Searching crystals that contain bismuth for a wanted effective hole mass

Problem: which of 8 crystals that contain bismuth has an effective hole mass of 0.95 mₑ, within 0.03 mₑ? The effective hole mass is calculated with RPBE in GPAW 26.7.0, one candidate at a time. The crystal structures were relaxed beforehand with another method, PBE. Known minimum direct gaps of the candidates, from earlier calculations, are listed below.

```
candidate,structure,minimum direct gap (eV)
Tl3BiSbCl9,P3m1,2.85
Rb3BiSbCl9,P3m1,2.88
LuAlBi2O6,R3,3.22
K3BiSbCl9,P3m1,2.89
TiMoBi2O8,C2,1.73
Na3BiSbCl9,P3m1,2.83
ScAl2BiO6,R3,3.11
TiWBi2O8,C2,2.05
```

Since earlier results for crystals that contain bismuth mostly pair a larger minimum direct gap with a larger effective hole mass, this trend directs the search. Candidate one, ScAl2BiO6, has an effective hole mass of 1.64 mₑ. Since the value is too high, the search moves to a smaller minimum direct gap. The choice is TiWBi2O8 (2.05 eV), which gives 0.70 mₑ. The result lies below the target, so Na3BiSbCl9, whose minimum direct gap is larger at 2.83 eV, is tried. It gives 0.70 mₑ. To bring the value up, K3BiSbCl9 is taken next, since its minimum direct gap is larger (2.89 eV). The result is 0.96 mₑ. This is the crystal that was looked for, so the search ends here.